At which biaxial strain in the (001) plane does the volume per atom of Si2Ge3Sn (I-4m2) come to 24.9 Å³, within 0.1 Å³? Calculations with PBE, run in CP2K, are used to settle this. Runs are possible only at the following settings: -3, -1.5, 0, +1.5 and +3 %.

The first run, at 0 %, gives 24.5 Å³.

The latest result is too low. The next setting is taken from the side indicated by the fact that stretching a crystal usually gives it more volume, so the search proceeds to +3 %, where the value is 25.4 Å³.

From the last two points, a linear estimate places the target at roughly +1.3 %. The run at +1.5 %, the closest setting on offer, returns 24.9 Å³.

Since the result falls inside the tolerance, the search is complete after three runs.